It was to be found at which pressure the volume per atom of Os (hcp) comes to 14.000 Å³, within 0.010 Å³. For this, calculations were run with MACE-MPA-0 in MACE. The settings at which runs are possible are limited to 0, 2.5, 5 and 7.5 GPa.

A value of 14.241 Å³ was obtained from the first run, at 0 GPa. Because the result so far was too high and pressure lowers the volume per atom, 2.5 GPa was chosen next. It gave 14.159 Å³.

A linear estimate from the last two runs puts the target at about 7.3 GPa, so the nearest setting available, 7.5 GPa, was used next. It gave 14.006 Å³. With this result the target of 14.000 Å³ is reached within the tolerance, and the search was ended after three runs.